**Screening of crystals that contain thorium for a prescribed elastic constant C11**

The question is which of 14 crystals that contain thorium has an elastic constant C11 equal to 231 GPa to within 9 GPa. Candidates are calculated one after another with PBEsol, using the unnamed plane-wave code. For each candidate, the mean nearest-neighbour distance from earlier calculations is as follows.

\begin{tabular}{lrr}
\hline
candidate & structure & mean nearest-neighbour distance (Å) \\
\hline
Th2Sn & I4/mcm & 3.21 \\
ThRu3B2 & P6/mmm & 2.34 \\
Th2SbIO2 & P4mm & 2.67 \\
ThAs2 & P4/nmm & 2.93 \\
Th3Na & Cu3Au type & 3.50 \\
ThSbTe & P4/nmm & 3.18 \\
ThBiTe & P4/nmm & 3.21 \\
Th2Cu & I4/mcm & 2.97 \\
ThAl4C4 & I4/m & 2.06 \\
ThPtSn & half-Heusler & 2.92 \\
ThSeO & P4/nmm & 2.62 \\
ThRu3Si2 & P6/mmm & 2.54 \\
Th2SeN2 & I4/mmm & 2.53 \\
ThAsTe & P4/nmm & 3.08 \\
\hline
\end{tabular}

Among crystals that contain thorium, a larger mean nearest-neighbour distance has mostly gone with a lower elastic constant C11 in earlier results. The next candidate is chosen on this basis.

For ThAsTe, the first crystal calculated, the elastic constant C11 comes out as 128 GPa. To raise the result, Th2SbIO2 is chosen, whose mean nearest-neighbour distance is smaller (2.67 Å). Its value is 157 GPa. Since the value falls short of the target, the search moves to a smaller mean nearest-neighbour distance. ThRu3B2, at 2.34 Å, gives 418 GPa. Since the value exceeds the target, the search moves to a larger mean nearest-neighbour distance. ThSeO, at 2.62 Å, gives 229 GPa. The search is complete: the crystal sought has been identified after four runs.